# Picking one of the films that contain magnesium by its ionisation energy

Among 16 films that contain magnesium, which one reaches an ionisation energy of 3.48 eV, within 0.09 eV? We calculate the ionisation energy with r2SCAN in VASP, candidate by candidate.

The band gap of every candidate is known from earlier calculations. Here they are.

```
candidate        crystal structure    film  band gap (eV)
Mg4Zn3O7(100)                 C2/m   9.5 Å           2.12
Mg5ZnO6(010)                  Cmmm  19.0 Å           3.01
Mg2SeS(110)                 P4/mmm  13.3 Å           2.91
MgS(10-10)                wurtzite  10.5 Å           3.86
SrMgSe2(110)                P4/mmm  11.8 Å           1.74
MgCdSe2(11-20)                R-3m   3.9 Å           1.68
MgBeSe2(11-20)                P3m1   5.8 Å           3.28
MgTaNbO6(100)              P-42_1m   4.7 Å           3.51
MgSiO3(001)                   C2/c   4.9 Å           4.07
MgSiAs2(110)                 I-42d   8.4 Å           1.11
Sr2MgWO6(100)                 I4/m  11.0 Å           2.17
MgTiO3(001)                   C2/m  19.1 Å           3.29
Mg2Ge(111)            antifluorite   7.4 Å           1.02
MgCdSeS(11-20)                P3m1  12.5 Å           2.38
MgZn4Te5(11-20)                R3m   4.3 Å           2.53
CaMg2Sb2(10-11)              P-3m1  17.7 Å           1.16
```

Earlier results on films that contain magnesium help here. Where the band gap is larger, the ionisation energy is mostly higher. The next candidate is chosen on this basis.

The search begins with CaMg2Sb2(10-11), which gives 5.15 eV. The last result is too high. So the next candidate has a smaller band gap: Mg2Ge(111), at 1.02 eV. It gives 3.43 eV. This is the crystal we wanted. No further candidates are needed.